Calculations with PBEsol in Quantum ESPRESSO 7.5 are used to search 8 crystals that contain lead for one with a formation energy of -2.3125 eV/atom, within 0.1000 eV/atom. Only one candidate is calculated at a time.

Earlier calculations give the mean nearest-neighbour distance of the candidates, which is tabulated below.

```
candidate	structure	mean nearest-neighbour distance (Å)
Hg2Pb3Te5	C2/m	3.0856
La2SnPbO6	R-3	2.1797
SrPbO3	I4/mcm	2.2416
AuHgPbSb2	Cm	2.7817
Hg3PbTe4	Cm	2.8336
Cd2PbTe2Se	Cm	2.7734
GeSn2Pb3	Imm2	2.7948
Cs2Pb2Br5Cl	Fmm2	3.0358
```

The selection is guided by earlier results for crystals that contain lead, in which a larger mean nearest-neighbour distance mostly accompanies a higher formation energy. For GeSn2Pb3, taken first, the formation energy comes out as 0.2256 eV/atom. This is too high, so a crystal with a smaller mean nearest-neighbour distance is taken next: La2SnPbO6, whose mean nearest-neighbour distance is 2.1797 Å. It gives -2.4359 eV/atom. The linear estimate from the last two results is a mean nearest-neighbour distance of about 2.2082 Å. Since SrPbO3, at 2.2416 Å, is the closest candidate remaining, it is calculated next, giving -1.7858 eV/atom. On the basis of the results obtained and the rule used to guide the search, the required crystal is expected to have a mean nearest-neighbour distance between 2.1797 Å and 2.2416 Å. None of the candidates not yet calculated falls within this interval. The closest value found is that of La2SnPbO6, -2.4359 eV/atom, and the search is therefore ended after three runs.